The in-plane stress of Si5GeN8 (Pm) as a function of biaxial strain in the (001) plane

Calculations with PBEsol in VASP serve to find the biaxial strain in the (001) plane that brings the in-plane stress of Si5GeN8 (Pm) to 7.876 GPa, to within 0.900 GPa. Calculations are available only at -2, -1, +1 and +2 %, so the answer must be chosen from these settings.

Starting at -1 % gives -4.453 GPa. The value so far is too low. Since more stretching needs more tensile stress, the next run uses +1 %, which gives 4.341 GPa. From a linear estimate based on the last two runs, the target should lie near +1.8 %. The run at +2 %, the nearest available setting, gives 8.395 GPa. With this result inside the tolerance, the search stops.